**Searching crystals of two elements for a given Drude plasma energy**

Which of 12 crystals of two elements has a Drude plasma energy of 5.638 eV, within 0.200 eV? Candidates are calculated one at a time, using PBEsol in SIESTA 5.4.2. The table lists the Fermi velocity for each candidate. The values come from earlier calculations.

\begin{tabular}{lr}
\hline
candidate & mean Fermi velocity (×10⁵ m/s) \\
\hline
MoP (WC type) & 6.32 \\
PdTe2 (CdI2 type) & 6.80 \\
NiS (NiAs type) & 3.37 \\
Na2F (CdI2 type) & 8.46 \\
YCu (CsCl type) & 6.01 \\
ScP2 (P6/mmm) & 8.23 \\
TiAu (P4/nmm) & 4.10 \\
LuAu (CsCl type) & 7.37 \\
MgPd (CsCl type) & 6.78 \\
ScC2 (P6/mmm) & 6.62 \\
BaSi (Cmcm) & 3.53 \\
PtTe2 (CdI2 type) & 5.91 \\
\hline
\end{tabular}

Earlier results for crystals of two elements show a trend. Those with a higher Fermi velocity mostly have a higher Drude plasma energy. This guides the choice. First up: NiS, with a calculated Drude plasma energy of 4.662 eV. The result falls short of the target. So the search moves to a higher Fermi velocity, picking TiAu (4.10 ×10⁵ m/s). The result is 4.054 eV. Against expectation, TiAu moved the result away from the target. The Fermi velocity does not explain everything. With the result too low, PtTe2 is chosen for its higher Fermi velocity of 5.91 ×10⁵ m/s. It returns 4.896 eV. Fitting a straight line to the last two points gives a Fermi velocity of about 7.51 ×10⁵ m/s. LuAu, at 7.37 ×10⁵ m/s, is the nearest match left. It yields 5.936 eV. A straight line through the last two results puts the target at a Fermi velocity of about 6.95 ×10⁵ m/s. Of the remaining candidates, PdTe2 comes nearest, at 6.80 ×10⁵ m/s. It gives 5.799 eV. The result matches 5.638 eV. This crystal is the answer.